Using VASP with PBEsol, several runs were made to find the biaxial strain in the (001) plane at which Al3InN4 (Pm) has a mean nearest-neighbour distance of 1.930 Å, allowing a difference of 0.001 Å. Only a fixed set of settings is available for the runs, namely 0, +1, +2 and +3 %.

The first run, at 0 %, gives 1.914 Å. At this stage the value is too low. Since stretching a crystal usually moves its atoms apart, the search moved to +2 %, and the calculation there gave 1.929 Å. This result is close enough to the target of 1.930 Å, and the search stops after two runs.